Search among 11 crystals that contain indium for an elastic constant C33 of 129 GPa within 5 GPa, calculating one candidate at a time with MACE-MPA-0 in MACE.

The formation energy of each candidate is known from earlier calculations.

| candidate | structure | formation energy (eV/atom) |
|---|---|---|
| Ga3InSb4 | R3m | −0.139 |
| GdSc2InO6 | P-3m1 | −3.037 |
| Al2In3P5 | R3m | −0.361 |
| InCuPd | P3m1 | −0.217 |
| In5As2P2N | R3m | −0.073 |
| In2CuGeO6 | P-6m2 | −1.393 |
| AlInCu2Se4 | P-3m1 | −0.356 |
| LuInO3 | P3m1 | −2.677 |
| ScGa3In2N6 | P31m | −0.474 |
| Ti4In2CN | P-3m1 | −0.908 |
| GaInAsN | R3m | −0.100 |

Among crystals that contain indium, a higher formation energy has mostly gone with a lower elastic constant C33 in earlier results. The choice follows this. The first candidate, ScGa3In2N6, gives 254 GPa. The result is too high, so In5As2P2N follows, its formation energy higher at −0.073 eV/atom. Result 119 GPa. The last two results, joined by a straight line, reach the target at a formation energy of approximately −0.103 eV/atom. The next candidate is therefore GaInAsN (−0.100 eV/atom), giving 126 GPa. It is within tolerance, so this is the crystal sought.